The target is a lattice parameter b of 3.905 Å for Ge8Te3Se2S3 (C2/m), to within 0.006 Å. Runs with r2SCAN in VASP 6.6.1 at different values of the pressure are used to locate it. The calculations are restricted to the following settings: 0, 1.5, 3, 4.5 and 6 GPa.

The first run, at 1.5 GPa, gives 3.987 Å. Because pressure usually shortens the lattice parameters, a result that is too high tells us which side of the range to try next. We therefore choose 4.5 GPa and obtain 3.932 Å. From a straight line through the latest two values, the target falls at roughly 6.0 GPa. Running the nearest setting, 6 GPa, gives 3.907 Å. This lies within the tolerance, which completes the search.